Search over pressure for a target volume per atom in NaCoO2 (R-3m)

At which pressure does NaCoO2 (R-3m) attain a volume per atom of 8.865 Å³, within 0.030 Å³? The question was addressed by a series of PET-OMAD-S calculations in UPET 0.3.1. Calculations are available only at 0, 2.5, 5, 7.5 and 10 GPa.

The first run, at 0 GPa, gave 9.300 Å³. As the result is too high and pressure lowers the volume per atom, the search was moved accordingly. With 5 GPa, 8.996 Å³ was obtained.

A straight line through the last two runs reaches the target at about 7.2 GPa. The nearest available setting, 7.5 GPa, gave 8.849 Å³. The target is thus reached at 7.5 GPa, with 8.849 Å³, after three runs.